At which strain along [001] under uniaxial stress does the density of SiO2 (I4_1/amd) come to 3.778 g/cm³, within 0.004 g/cm³? I answered this with calculations using AM05 in SIESTA 5.4.2. Only -2, -1, 0, +1 and +2 % can be used as settings.

I started at −1 %, which gives 3.839 g/cm³.
The value so far is too high. Since stretching a crystal usually lowers its density, I moved to +1 %, which gave 3.796 g/cm³.
A straight line through the last two runs reaches the target at about +1.8 %. The nearest available setting is +2 %, which gives 3.776 g/cm³.
This falls within the tolerance, which ends the search after three runs.